### Crystals of four elements: finding a crystal by its minimum direct gap

We have 8 crystals of four elements. We want one whose minimum direct gap is 0.693 eV, give or take 0.100 eV. Candidates are calculated one by one with HISS+SOC in the unnamed plane-wave code. The structures were relaxed beforehand with HSE06. We start from the mean atomic mass, which is known for all candidates:

```json
[
  {"candidate": "ScZrTaO6 (P4_2nm)", "mean atomic mass (u)": 45.9},
  {"candidate": "GaCdSbSe (R3m)", "mean atomic mass (u)": 95.7},
  {"candidate": "SrAgBiSe3 (P2_1/m)", "mean atomic mass (u)": 106.9},
  {"candidate": "Ag2SnTe2Se (Cmc2_1)", "mean atomic mass (u)": 111.4},
  {"candidate": "Zn4CdTeSe4 (R3m)", "mean atomic mass (u)": 81.7},
  {"candidate": "Mg2ZnSe2S (Cmc2_1)", "mean atomic mass (u)": 50.7},
  {"candidate": "Ag2SnSeS2 (Cmc2_1)", "mean atomic mass (u)": 79.6},
  {"candidate": "Sr2ZnBiP (P2_1/m)", "mean atomic mass (u)": 96.1}
]
```

For crystals of four elements, earlier results link mean atomic mass and minimum direct gap. Where the mean atomic mass is higher, the minimum direct gap is mostly smaller. That steers the search.

Our first choice is Ag2SnSeS2. The calculation gives 1.572 eV. The result is above the target. We move to GaCdSbSe, with a higher mean atomic mass of 95.7 u. Its result is 0.977 eV. A straight line through the last two results puts the target at a mean atomic mass of about 103.4 u. Of the candidates left, SrAgBiSe3 comes nearest, at 106.9 u, and it gave 1.127 eV. SrAgBiSe3 does not follow the rule of thumb. Its result is further from the target. Other things besides the mean atomic mass matter, so we press on. A higher mean atomic mass should bring the value down. So we try Ag2SnTe2Se, at 111.4 u. The result is 0.729 eV. This is the crystal we were looking for.